The task is to find, among 14 crystals that contain calcium, a crystal whose formation energy is -0.7398 eV/atom within 0.1000 eV/atom. Calculations with PBE in GPAW treat one candidate after another. The table lists the volume per atom of every candidate, taken from earlier calculations.

| candidate | structure | volume per atom (Å³) |
|---|---|---|
| CaMgTe4 | P2_1/c | 32.952 |
| CaLi2Si | Pm-3m | 20.177 |
| CaMg2 | P6_3/mmc | 28.249 |
| CaSeO4 | I4_1/a | 12.979 |
| CaAl2SiPb | P3m1 | 24.471 |
| CaZrAl2Se6 | I-42m | 22.785 |
| CaHCl | P6_3/mmc | 17.404 |
| Ca3Se2S | P3m1 | 25.666 |
| CaHgPbSe3 | P-6 | 36.469 |
| CaAlAgAs2 | Pmmm | 27.782 |
| CaTa2PbO6 | I-42m | 13.182 |
| BaCaZr2O6 | Pmm2 | 14.753 |
| CaCd2P2 | P-3m1 | 22.710 |
| SrCaHf2O6 | P4/mmm | 14.175 |

Earlier results for crystals that contain calcium show that those with a larger volume per atom mostly have a higher formation energy. This guides the choice among the candidates. We begin with Ca3Se2S. Its formation energy comes out as -1.9918 eV/atom. To raise the result, we choose CaMgTe4, whose volume per atom of 32.952 Å³ is larger. The calculation gives -0.7898 eV/atom. This crystal is therefore the one sought, and the search ends after two runs.